This memo tracks a search through 11 crystals that contain tellurium for an effective hole mass of 0.78 mₑ, within 0.03 mₑ. Each candidate is run separately with PBE in CP2K 2026.2.

Earlier calculations give the following band gap for each candidate.

```
candidate      structure  band gap (eV)
CdSnPb4Te6         P-3m1           0.38
SrLi3GaTe4         P-43m           0.49
K4MnZnTe4           I222           1.49
B2TeS2            I4_1md           1.81
MgSnPb3Te2Se3         Cm           0.46
CdPb5Te6            C2/m           0.65
AlGaTeO6         P-42_1m           0.98
Bi2Sb2Te5Se           Pm           0.39
Ge4Sn2TeSeS4        Amm2           0.57
Zn3Te2Se            P3m1           0.57
Sr4TeSe3           Pm-3m           2.40
```

Earlier work on crystals that contain tellurium gives a useful rule of thumb: larger band gap, mostly larger effective hole mass. That is what steers the next pick.

For the first candidate, Ge4Sn2TeSeS4, the effective hole mass is 0.16 mₑ. Too low. Next is K4MnZnTe4, whose band gap is larger at 1.49 eV, and it gives 0.58 mₑ. A linear estimate from the last two points lands at about 1.93 eV for band gap. The closest remaining candidate is B2TeS2 (1.81 eV), which gives 0.79 mₑ. The search is done, since this crystal is the match. Total: three runs.